## Finding the biaxial strain in the (100) plane that gives GaAlP2 (P-4m2) a target band gap

This entry searches for the biaxial strain in the (100) plane at which GaAlP2 (P-4m2) has a band gap of 1.836 eV, within 0.020 eV. All runs use r2SCAN+D3(BJ) in GPAW 26.7.0. Structures were relaxed with PBEsol before these calculations. Runs are available only at -2.4, -1.6, -0.8 and 0 %.

At 0 %, the first run gives 1.906 eV. First run: extreme setting, value too high. Remaining settings lie on one side. Run at -0.8 % gives 1.840 eV. This meets the target of 1.836 eV. No further runs.